Finding the biaxial strain in the (001) plane that gives Si3Ge2Sn3C4 (Cm) the wanted strain normal to the plane

The question for Si3Ge2Sn3C4 (Cm) is at which biaxial strain in the (001) plane its strain normal to the plane reaches 0.865 %, within 0.200 %. I am answering it with MACE-MPA-0 calculations in MACE 0.3.16. I can only run calculations at the following settings: -1.6, -0.8, +0.8 and +1.6 %.

I started at +0.8 %, which gives −0.742 %. The value so far was too low. Since a crystal that is stretched in a plane usually gets thinner across it, I moved to −0.8 %, on the side this points to, and obtained 0.923 %. Since this is within the tolerance, no further runs were needed. An interpolation between the runs places the setting for exactly 0.865 % near −0.744 %.